We searched for the pressure that brought the density of Co3NiSi8 (Pm-3m) to 5.26 g/cm³, to within 0.02 g/cm³, using PBEsol calculations in GPAW. Only a fixed set of settings was available for the simulations: 0, 4, 8, 12 and 16 GPa.

The search began at 0 GPa, which gave 5.03 g/cm³. The value so far was too low. Since pressure raises the density, the next run used 8 GPa, which gave 5.23 g/cm³.

The result moved toward the target without reaching it, so the search continued to 12 GPa, which gave 5.32 g/cm³. In the end the target of 5.26 g/cm³ was bracketed but not met. The results for the neighbouring settings 8 GPa and 12 GPa both fell outside the tolerance, with 8 GPa nearer at 5.23 g/cm³. Joining them with a straight line gave an estimate of about 9.3 GPa for the point where the target would be reached.